Which of 10 films with (110) faces has an electron affinity of 1.958 eV, within 0.070 eV? The electron affinity is determined for one candidate at a time with the unnamed plane-wave code using r2SCAN.

For each of the candidates, the band gap has already been calculated in earlier work, and these values are collected in the table below.

| candidate | crystal structure | film | band gap (eV) |
|---|---|---|---|
| TiS2(110) | Pca2_1 | 12.7 Å | 0.760 |
| Ti3Pb2O8(110) | C2/m | 5.3 Å | 3.109 |
| ScTaO4(110) | P2/c | 7.3 Å | 3.953 |
| Mg2C(110) | antifluorite | 15.3 Å | 0.932 |
| Pb7SeS6(110) | C2/m | 8.3 Å | 1.435 |
| TiNiGe(110) | half-Heusler | 9.9 Å | 0.146 |
| Ge(110) | diamond | 18.3 Å, H-capped | 0.704 |
| GaAlSb2(110) | I-42d | 8.7 Å | 0.940 |
| Li2SiO3(110) | Cmc2_1 | 13.7 Å | 5.110 |
| BeSnAs2(110) | I-42d | 11.9 Å | 0.597 |

Earlier results for films with (110) faces show that those with a larger band gap mostly have a smaller electron affinity, and this trend guided the choice of candidates. The first calculation, for Pb7SeS6(110), returns 3.429 eV. The value lies above the target, which points to a candidate whose band gap is larger. For ScTaO4(110), with 3.953 eV, the result is 3.046 eV. Too high a result leads next to Li2SiO3(110), whose band gap of 5.110 eV is larger, and the calculation gives 2.002 eV. The crystal thus satisfies the requirement, and the search concluded after three runs.